Which value of the share of As replaced by P brings GaAs (zinc blende) to the wanted bulk modulus

I wanted to find the share of As replaced by P at which GaAs (zinc blende) has a bulk modulus of 69.5 GPa (tolerance 0.8 GPa), so I ran GPAW 26.7.0 with PBE+D3(BJ) at several settings. I can't choose the setting freely. The runs can be done at 0, 25, 50, 75 and 100 % and at no other values.

My first run, at 100 %, gave 86.1 GPa. The value from my first run was too high, and that run had used the last setting available in that direction. That left one side only, so I tried 50 % and got 77.4 GPa. Following a straight line through the last two results, I expected the target near 5 %. So I tried 0 %, the nearest setting, and got 69.5 GPa. This meets the target of 69.5 GPa within the tolerance, and I ended the search after three runs.

I have put all of these runs in a table below, in the order they were done.

\begin{tabular}{lr}
\hline
share replaced (\%) & bulk modulus (GPa) \\
\hline
100 & 86.1 \\
50 & 77.4 \\
0 & 69.5 \\
\hline
\end{tabular}